I searched for the pressure at which the calculated lattice parameter c of CoPd3Si2Ge2 (Pm) equals 6.1860 Å within 0.0040 Å. All runs used PET-OMat-S in UPET 0.3.1. Only a fixed set of settings could be run, namely 0, 3, 6 and 9 GPa.

I began at 9 GPa, which gave 6.1074 Å. The last result was too low, and because pressure usually shortens the lattice parameters, the following run used 6 GPa. It returned 6.1284 Å. The last two runs, joined by a straight line, point to about -2.2 GPa. I therefore calculated at 0 GPa and obtained 6.1882 Å. The result meets the target of 6.1860 Å within the tolerance, which ended the search after three runs.

For reference, every run mentioned in this article appears in the table below, in the sequence in which it was made.

| pressure (GPa) | c (Å) |
|---|---|
| 9 | 6.1074 |
| 6 | 6.1284 |
| 0 | 6.1882 |